Calculations with PET-OMAD-S in UPET 0.3.1 were used to establish the biaxial strain in the (0001) plane at which ScAgO2 (P6_3/mmc) attained a strain normal to the plane of 0.27 %, with a tolerance of 0.05 %. The grid of settings comprised -1, -0.5, +0.5 and +1 % only.

The search began at +1 %, where the value was -0.50 %. Because a crystal that is stretched in a plane usually gets thinner across it, and the result up to that point was too low, -0.5 % was chosen next. It gave 0.25 %. The value was within the tolerance, and the search was complete after two runs.